Target: a density of 7.952 g/cm³ for MnCo2Si (Heusler), within 0.010 g/cm³. The setting varied is pressure, and each run uses PBEsol in VASP 6.6.1. No settings other than 0, 2.5, 5 and 7.5 GPa are available for calculation.

The search starts at 0 GPa, which gives 7.764 g/cm³. With the result too low and given that pressure raises the density, the search moves to 2.5 GPa: 7.842 g/cm³. A straight line through the last two runs reaches the target at about 6.0 GPa. The nearest available setting is 5 GPa, which gives 7.918 g/cm³. The last step helped but did not reach the target. The next run, at 7.5 GPa, gives 7.990 g/cm³. Between 5 GPa and 7.5 GPa the result crosses 7.952 g/cm³, but no available setting gets close enough. The nearer of the two is 5 GPa (7.918 g/cm³). A straight-line estimate places the target at about 6.2 GPa.